We seek, among 14 crystals that contain thallium, one whose Debye temperature is 452 K within 10 K, calculating the Debye temperature of one candidate at a time with r2SCAN in VASP.

Values of mean nearest-neighbour distance from earlier calculations are as follows.

| candidate | structure | mean nearest-neighbour distance (Å) |
|---|---|---|
| AlTlAsP | P3m1 | 2.49 |
| TlAgS | Pnma | 2.72 |
| TlBiO3 | cubic perovskite | 2.31 |
| InTlS2 | I4/mcm | 2.71 |
| AlTlSb2 | P-4m2 | 2.74 |
| Lu3TlC | Pm-3m | 2.58 |
| CaTl3 | Cu3Au type | 3.41 |
| TlAs | zinc blende | 2.71 |
| KTlCl2 | P-3m1 | 3.16 |
| TlMo3N | Pm-3m | 2.26 |
| Sc3TlC | Pm-3m | 2.46 |
| MnTlF3 | cubic perovskite | 2.29 |
| Y3TlC | Pm-3m | 2.66 |
| Ti3TlN | Pm-3m | 2.27 |

Trend for crystals that contain thallium from earlier results: larger mean nearest-neighbour distance, mostly lower Debye temperature. The candidates are chosen accordingly. First candidate: TlBiO3, with a Debye temperature of 338 K. Too low. Next candidate, smaller in mean nearest-neighbour distance: TlMo3N (2.26 Å), with 445 K. The result matches the target 452 K, so this is the crystal looked for. The search stops after two runs.